The question to be answered is which of 9 crystals of three elements has an effective hole mass of 1.028 mₑ, within 0.040 mₑ. The effective hole mass is calculated for one candidate at a time with PBEsol in SIESTA. For each candidate, the minimum direct gap has been calculated previously. These values are collected in the table.

\begin{tabular}{lr}
\hline
candidate & minimum direct gap (eV) \\
\hline
NaLi2As (Heusler) & 1.5 \\
YAl3O6 (R3) & 5.0 \\
RbICl2 (R-3m) & 2.1 \\
TlPO3 (P-42\_1c) & 3.4 \\
MgZn3O4 (R3m) & 1.2 \\
LaPS4 (I-4) & 1.9 \\
Al4GaP5 (Cm) & 2.0 \\
Li6ZnS4 (P6\_3mc) & 2.9 \\
Al5BN6 (R3) & 4.4 \\
\hline
\end{tabular}

Among crystals of three elements, a larger minimum direct gap has mostly been found to go with a larger effective hole mass. The choice of candidates is guided accordingly. NaLi2As is calculated first. The result is 0.268 mₑ. The value lies below the target. A candidate with a larger minimum direct gap is therefore needed, and Al5BN6, with 4.4 eV, is calculated, giving 0.654 mₑ. As the result is too low, YAl3O6 is taken next, its minimum direct gap of 5.0 eV being larger. The calculation gives 1.052 mₑ. This crystal is therefore the one sought, and the search is ended.